The aim is to find the biaxial strain in the (001) plane at which V2WO8 (Cmm2) has a volume per atom of 12.813 Å³, to within 0.009 Å³. Runs are made with r2SCAN in VASP 6.6.1. The available settings are -1, -0.5, 0, +0.5 and +1 %. Runs at other values are not possible.

The first run, at 0 %, gives 12.846 Å³.

Current value: too high. Because stretching a crystal usually gives it more volume, the search moves toward −1 %. Result: 12.782 Å³.

A linear estimate through the two latest runs points to about −0.52 %. Taking the nearest setting, −0.5 %, we obtain 12.811 Å³.

That is close enough to the target 12.813 Å³, and the search ends after three runs.